# Finding the biaxial strain in the (0001) plane at which TaNbSeS3 (P3m1) reaches a target density

The goal is to find the biaxial strain in the (0001) plane that brings the density of TaNbSeS3 (P3m1) to 6.489 g/cm³, with a tolerance of 0.010 g/cm³. Each run is a PBE+D3(BJ) calculation in GPAW. Keep in mind that runs exist for -0.8, 0, +0.8 and +1.6 % only.

Our first run is at 0 %. The result is 6.404 g/cm³. So far the value is too low. Since stretching a crystal usually lowers its density, the next run uses -0.8 %, which gives 6.495 g/cm³.

This is within the tolerance, so the search ends here. By interpolation, the setting for exactly 6.489 g/cm³ is about -0.747 %.